Screening crystals that contain zirconium to match a target bulk modulus

Which of 15 crystals that contain zirconium had a bulk modulus of 238.9 GPa, within 5.0 GPa? To find out, we calculated the bulk modulus of one candidate at a time, using PET-MAD-S 1.6 in UPET.

Before starting, we collected the volume per atom of every candidate from earlier calculations, as shown in the following table.

| candidate | volume per atom (Å³) |
|---|---|
| ZrTi5N6 (C2/m) | 10.03 |
| Zr2RuSi (P6_3/mmc) | 19.12 |
| ZrTi2WC4 (I-4m2) | 10.88 |
| ZrHfTiN3 (P3m1) | 11.14 |
| ZrHfNbN3 (I4mm) | 11.59 |
| Zr2Si3GeN8 (R3m) | 10.40 |
| MgZrAlIr (F-43m) | 16.77 |
| ZrW2C3 (P-3m1) | 11.13 |
| Sc3ZrN4 (Pm-3m) | 11.48 |
| Zr2SiGe (Pmn2_1) | 18.25 |
| ZrNbN2 (P-3m1) | 11.47 |
| ZrTi2NbN4 (Cmmm) | 10.59 |
| Zr3Nb2C5 (I4/mmm) | 12.26 |
| Ca3Zr2HfN6 (C2/m) | 13.12 |
| ZrSi3Ge2N8 (Pm) | 12.13 |

Our choice was guided by earlier results for crystals that contain zirconium. In those, a larger volume per atom had mostly come with a lower bulk modulus. As the first candidate we took Ca3Zr2HfN6. The result was 169.3 GPa. Too low. We moved to a crystal with a smaller volume per atom and chose ZrTi5N6, at 10.03 Å³. Its result was 242.3 GPa. That was close enough, and we had found the crystal we were after.